Using PBE in CP2K, we searched among 11 crystals that contain chlorine for one whose effective hole mass is 1.1 mₑ, allowing a deviation of 0.1 mₑ, and calculated the candidates one by one. We took the crystal structures as relaxed earlier with PBEsol. Previous calculations provide the band gap for all candidates, which are summarised in the table that follows.

| candidate | structure | band gap (eV) |
|---|---|---|
| Li2HCl | R-3m | 4.1 |
| Na2BrCl | P4/mmm | 4.6 |
| In2AuCl3 | P-3m1 | 1.1 |
| Cs2Pb2IBr2Cl3 | Pmm2 | 1.5 |
| Rb3Ge3I6Br2Cl | Cm | 0.4 |
| Cs2Pb2Br3Cl3 | Pmmm | 1.4 |
| CsTlGe2Cl6 | P4/mmm | 0.6 |
| NaCl | rock salt | 5.2 |
| KInBrCl | P4mm | 2.6 |
| Rb4HCl3 | P4/mmm | 3.3 |
| Cs4NaLiSb2Cl12 | I4/mmm | 1.0 |

Within crystals that contain chlorine, earlier results show the band gap and the effective hole mass rising together for the most part, with a larger band gap mostly meaning a larger effective hole mass, and this informed the order of the search.

Our starting point was Cs2Pb2IBr2Cl3, for which the calculation gave 0.2 mₑ. This is too low, so we turned next to a crystal with a larger band gap, namely Li2HCl, whose band gap is 4.1 eV. It gave 0.8 mₑ. Since the value lay below the target, the next candidate was NaCl, which has a larger band gap of 5.2 eV, and its calculation returned 1.3 mₑ. Following a straight line through the previous two results, we looked for a band gap near 4.8 eV. The best match left was Na2BrCl, with 4.6 eV, and it gave 1.1 mₑ. This is the crystal that was sought, so the search ended here after four runs.